The aim was to find which of 13 crystals of space group R32 had a formation energy of −2.5544 eV/atom, within 0.1000 eV/atom. The formation energy was calculated for one candidate at a time with r2SCAN in VASP. The table below lists the mean nearest-neighbour distance of each candidate, taken from earlier calculations.

| candidate | mean nearest-neighbour distance (Å) |
|---|---|
| GaAg3O3 | 1.959 |
| AlInO3 | 1.970 |
| CaHfAl2O6 | 1.929 |
| AlAg3O3 | 1.908 |
| Ta2NbN3 | 2.224 |
| TiAl2PbO6 | 1.916 |
| TaNbAg2O6 | 2.080 |
| MgSiO3 | 1.836 |
| CaTiAl2O6 | 1.891 |
| Ag3SBr | 2.567 |
| CaAl2SnO6 | 1.936 |
| GaInO3 | 2.031 |
| SrZrAl2O6 | 1.958 |

Previous results for crystals of space group R32 indicated that the formation energy mostly rose with the mean nearest-neighbour distance, those with a larger mean nearest-neighbour distance having a higher formation energy. The search followed this. The first candidate was CaHfAl2O6, with a formation energy of −3.4104 eV/atom. This was too low, so a crystal with a larger mean nearest-neighbour distance came next: GaInO3, whose mean nearest-neighbour distance was 2.031 Å. It gave −1.9337 eV/atom. A straight line through the last two results put the target at a mean nearest-neighbour distance of about 1.988 Å. Of the candidates left, AlInO3 came nearest, at 1.970 Å, and gave −2.5181 eV/atom. The search closed with AlInO3, whose value of −2.5181 eV/atom met the target of −2.5544 eV/atom.